# Finding the biaxial strain in the (001) plane that gives MgZn2GaInO6 (Pm) a chosen density

At which biaxial strain in the (001) plane does the density of MgZn2GaInO6 (Pm) reach 5.501 g/cm³, within 0.005 g/cm³? Calculations with PBEsol in VASP answer this. A run can be set up at 0, +0.5, +1 and +1.5 %, but not at any other setting.

At 0 %, the first value is 5.529 g/cm³.

The current result is too high, and stretching a crystal usually lowers its density. The search therefore continues with +0.5 %, which gives 5.498 g/cm³.

That lies within the tolerance around the target of 5.501 g/cm³. The search stops here.

An interpolation between the runs puts exactly 5.501 g/cm³ at about +0.452 %.